The exercise asked which of 10 films with (11-20) faces that contain oxygen had an ionisation energy of 6.928 eV, within 0.100 eV. The ionisation energy was calculated with PBEsol in VASP 6.6.1, one candidate at a time.

Earlier calculations had given the mean nearest-neighbour distance for every candidate. These values are collected in the following table.

| candidate | crystal structure | film | mean nearest-neighbour distance (Å) |
|---|---|---|---|
| AlGaCu2O4(11-20) | P-3m1 | 4.4 Å | 1.817 |
| YCuO2(11-20) | R-3m | 7.0 Å | 1.887 |
| NiP2O6(11-20) | P-31m | 6.7 Å | 1.662 |
| Zn5Si5C5S3O2(11-20) | – | 8 Å, O at the surface | 1.920 |
| InAgO2(11-20) | R-3m | 8.2 Å | 2.063 |
| YCoO3(11-20) | R-3c | 10.7 Å | 1.938 |
| Y2O3(11-20) | P-3m1 | 5.5 Å | 2.172 |
| KBrO3(11-20) | R3m | 5.9 Å | 1.885 |
| La2LuYO6(11-20) | P3m1 | 3.8 Å | 2.148 |
| LaLuO3(11-20) | P3m1 | 7.5 Å | 2.177 |

For films with (11-20) faces that contain oxygen, earlier results indicated that a larger mean nearest-neighbour distance mostly went with a lower ionisation energy. We used this to choose among the candidates.

The search started with La2LuYO6(11-20). Its ionisation energy was 4.464 eV.

Since the value was below the target, the search moved to a smaller mean nearest-neighbour distance with AlGaCu2O4(11-20), at 1.817 Å, which gave 4.721 eV.

The last value fell short of the target, so NiP2O6(11-20), with its smaller mean nearest-neighbour distance of 1.662 Å, was calculated next, giving 6.955 eV.

This crystal fell within the tolerance, so the search was complete after three runs.